**Finding the pressure that gives CuBSe2 (I-42d) a chosen minimum direct gap**

Using PBEsol in VASP, we search for the pressure that gives CuBSe2 (I-42d) a minimum direct gap of 1.229 eV, within 0.010 eV. At settings other than 0, 3, 6 and 12 GPa, no runs could be done.

At 0 GPa, the first calculation gives 1.356 eV.

With the first run at the limit of the range and its value too high, only the settings on the far side were left to try. 6 GPa came next and gave 1.236 eV.

This is within the tolerance, so the search ended after two runs.